Selecting from crystals that contain selenium by minimum direct gap

This search looks for a crystal with a minimum direct gap of 1.533 eV, within 0.100 eV, among 14 crystals that contain selenium. The minimum direct gap is calculated with r2SCAN+D3(BJ) in VASP, one candidate at a time.

For each candidate, the mean nearest-neighbour distance is already known from earlier calculations. The table shows these values.

\begin{tabular}{lrr}
\hline
candidate & structure & mean nearest-neighbour distance (Å) \\
\hline
P8TeSe11 & P1 & 2.293 \\
BeSe & P-3m1 & 2.221 \\
SnSe2 & CdI2 type & 2.713 \\
H2Se & P4\_2nm & 1.480 \\
MoTeSe & R3m & 2.597 \\
Ga2In6Te3Se5 & Pm & 2.633 \\
Bi2Te2Se & R-3m & 3.052 \\
WMo3Se2S6 & Pm & 2.419 \\
Bi4Sb2Se3 & P-3m1 & 2.972 \\
Zr2SeS3 & P3m1 & 2.602 \\
Bi6Te3Se4S2 & C2/m & 2.873 \\
CuSbP2Se6 & C2 & 2.287 \\
Pt3SnSe8 & C2/m & 2.531 \\
SiSnSe3S & P3m1 & 2.548 \\
\hline
\end{tabular}

The choice of candidates is guided by earlier results for crystals that contain selenium. In these, the minimum direct gap is mostly smaller when the mean nearest-neighbour distance is larger.

1. Candidate one is MoTeSe. It yields 1.381 eV.
2. The value is too low. SiSnSe3S is calculated next, because its mean nearest-neighbour distance of 2.548 Å is smaller. The result is 1.333 eV.
3. SiSnSe3S breaks the expected tendency. Its result is further from the target than before. The mean nearest-neighbour distance is therefore not the only factor. Since the value is too low, the next crystal needs a smaller mean nearest-neighbour distance. Pt3SnSe8 has a mean nearest-neighbour distance of 2.531 Å. Its calculated value is 0.707 eV.
4. The result for Pt3SnSe8 moved away from the target, against the rule of thumb. So the mean nearest-neighbour distance is not all that counts. The search continues. Since the value is too low, the next crystal needs a smaller mean nearest-neighbour distance. P8TeSe11 has a mean nearest-neighbour distance of 2.293 Å. Its calculated value is 1.843 eV.
5. A linear estimate from the last two results points to a mean nearest-neighbour distance of about 2.358 Å. The closest remaining candidate is WMo3Se2S6, with 2.419 Å. Its result is 1.551 eV.

The target of 1.533 eV is met by this crystal. The search stops after five runs.